Which biaxial strain in the (001) plane gives Al2Ga3Sb4As (Cm) the wanted volume per atom

For Al2Ga3Sb4As (Cm), the biaxial strain in the (001) plane is varied until the volume per atom comes within 0.040 Å³ of 26.923 Å³. All runs use MACE-MPA-0+D3(BJ) in MACE 0.3.16. Calculations can be run at -3, -2, -1 and 0 % and at no other settings.

The search starts at -3 %. The result there is 26.669 Å³.

The value so far is too low. It is known that stretching a crystal usually gives it more volume. The next setting is therefore -2 %. It gives 26.945 Å³.

This is within the tolerance of the target. The search ends.

By interpolation, exactly 26.923 Å³ corresponds to about -2.08 %.